**Dependence of the strain normal to the plane of ZrNbN2 (P-6m2) on biaxial strain in the (0001) plane**

This section locates, by PBE calculations in the unnamed plane-wave code, the biaxial strain in the (0001) plane for which the strain normal to the plane of ZrNbN2 (P-6m2) equals 0.9 % within 0.2 %. Calculations are available only at -3, -1.5, +1.5 and +3 %.

A first run at +1.5 % returns -0.8 %. It is known that a crystal that is stretched in a plane usually gets thinner across it. As the result was too low, the search moved to -1.5 % and obtained 0.8 %. The result meets the target of 0.9 % within the tolerance, ending the search after two runs.